### Locating the strain along [1-100] under uniaxial stress at which SiC (P3m1) reaches a target median optical transition energy

We search for the strain along [1-100] under uniaxial stress at which the median optical transition energy of SiC (P3m1) reaches 8.502 eV within 0.009 eV, using mBJ calculations in VASP. We relax all crystal structures with HSE06 before these calculations. The available settings are limited to -2, -1, 0, +1 and +2 %.

The first run, at 0 %, gives 8.423 eV. This is too low, and a single run does not show which way to go, so we add a run at −1 %. It gives 8.464 eV. A straight line through the last two runs reaches the target at about −1.9 %. The nearest available setting is −2 %, which gives 8.498 eV. This value is within the tolerance, which ends the search.